Which of 8 films that contain beryllium has an electron affinity of 4.563 eV, within 0.060 eV? The electron affinity is calculated with r2SCAN in VASP, one candidate at a time. Before these calculations, each structure was relaxed with PBE.

The band gap of each candidate, known from earlier calculations:

```
candidate        crystal structure                     film  band gap (eV)
BeTe(11-20)               wurtzite                   16.0 Å          2.583
MgBeO2(11-20)                 P3m1                    9.1 Å          4.123
BeSe(11-20)                      –  11 Å, Se at the surface          3.598
LiBeP(100)                  P4/nmm                    9.0 Å          1.665
Be3Se2S(11-20)                   –   11 Å, S at the surface          3.605
Be3Se2O(11-20)                   –   11 Å, O at the surface          3.759
MgBe2Pb2S5(100)               C2/m                    6.4 Å          1.015
MgBe3O4(010)                    Cm                    7.1 Å          4.605
```

Earlier results show a pattern for films that contain beryllium. Those with a larger band gap mostly have a smaller electron affinity, which guides the next pick.

For MgBeO2(11-20), the first candidate, the result is 1.504 eV. Too low, so next is MgBe2Pb2S5(100), with its smaller band gap (1.015 eV). It comes out at 4.555 eV. This is the crystal that was sought, and the search ends.